This section searches 11 crystals of space group I4mm for a volume per atom of 18.41 Å³ within 0.70 Å³. Each candidate is calculated in turn with PBE in VASP. The table below lists the known mean atomic mass of every candidate.

| candidate | mean atomic mass (u) |
|---|---|
| SnAs | 96.82 |
| YGa3NiGe | 71.57 |
| CuSnO2 | 53.56 |
| K2OsI5Br | 109.20 |
| Sn5Te2SeS2 | 99.18 |
| WSiGe | 94.85 |
| WSnO5 | 54.65 |
| Mn4Fe3Co4Ni4Cu | 57.58 |
| LaRuSi3 | 64.85 |
| SnSb | 120.23 |
| SnP | 74.84 |

Among crystals of space group I4mm, a higher mean atomic mass mostly goes with a larger volume per atom, according to earlier results. The search uses this to pick the next candidate. For the first candidate, SnP, the calculation yields 22.73 Å³. We continue with LaRuSi3, whose mean atomic mass is lower at 64.85 u, because the last result is too high. This yields 18.22 Å³. The result matches the target within the tolerance, which identifies this crystal as the one sought.